# Screening elemental crystals by Debye temperature

Among 14 elemental crystals, one with a Debye temperature of 107 K (tolerance 10 K) is sought. Each candidate is calculated separately, SevenNet-l3i5 in SevenNet. Earlier calculations give the volume per atom of each candidate:

```
candidate     volume per atom (Å³)
Pt (fcc)                    15.726
Te (P3_121)                 35.416
Be (hcp)                     7.944
Rh (fcc)                    14.240
Ti (fcc)                    17.331
Co (fcc)                    10.939
Pd (fcc)                    15.462
Sc (hcp)                    24.716
Ca (fcc)                    42.275
As (Pm-3m)                  20.275
Sn (diamond)                36.825
Tc (hcp)                    14.597
Ag (fcc)                    18.069
Ti (P6/mmm)                 17.015
```

For elemental crystals, earlier results link volume per atom and Debye temperature: where the volume per atom is larger, the Debye temperature is mostly lower. This sets the order of the search.

The first candidate is Pd. Its Debye temperature comes out as 290 K.

Above target. Next is Sc, with a larger volume per atom of 24.716 Å³: 375 K.

The rule of thumb fails for Sc: its result moved away from the target. So volume per atom is not the only factor. The search goes on. To bring the value down, Te is chosen for its larger volume per atom (35.416 Å³). Result: 104 K.

This crystal is the one that was looked for, and the search ends.